Target in-plane stress for Nb (bcc): search over biaxial strain in the (111) plane

The aim is to find the biaxial strain in the (111) plane at which Nb (bcc) has an in-plane stress of 1.73 GPa, to within 0.20 GPa. Calculations use PBEsol in the unnamed plane-wave code. We can run the calculation at -2.4, -1.2, +1.2 and +2.4 %, but not at any other setting.

The first run, at −1.2 %, gives −1.01 GPa. The current result is too low, and more stretching needs more tensile stress. The search accordingly continues with +1.2 % and obtains 0.48 GPa. The straight line through the last two results meets the target at roughly +3.2 %. Running at the nearest setting, +2.4 %, gives 1.66 GPa. The result is close enough to 1.73 GPa, and no further runs are needed.

The table below lists all runs described above, in the order in which they were made.

| strain (%) | in-plane stress (GPa) |
|---|---|
| −1.2 | −1.01 |
| 1.2 | 0.48 |
| 2.4 | 1.66 |